At which biaxial strain in the (0001) plane does the volume per atom of MoN (NiAs type) come to 10.089 Å³, to within 0.020 Å³? This question is addressed through PBEsol calculations carried out in Quantum ESPRESSO. It should be noted that results can be obtained only at 0, +0.75, +1.5 and +2.25 %.

The initial run was made at 0 % and produced 9.760 Å³. The value obtained so far is too low. Since stretching a crystal usually gives it more volume, the next run was made at +0.75 %, which gives 9.863 Å³.

A straight line through the last two runs reaches the target at about +2.40 %. The nearest available setting is +2.25 %, which gave 10.076 Å³. The result is within the tolerance, so no further runs are required.